Goal: the strain along [010] under uniaxial stress where Si2CO6 (C2)'s band gap comes to 8.029 eV, within 0.008 eV. Calculations are done with HSE06@PBE in GPAW. Relaxation of the structures was done earlier, with PBE. The available settings are -2, -1, 0, +1 and +2 %, and no others.

The first run is at 0 %. It gives 8.070 eV. This is too high. One run does not show which way to go. So a second run is made at +1 %. It gives 8.033 eV. The result is close enough to 8.029 eV. The search ends after two runs.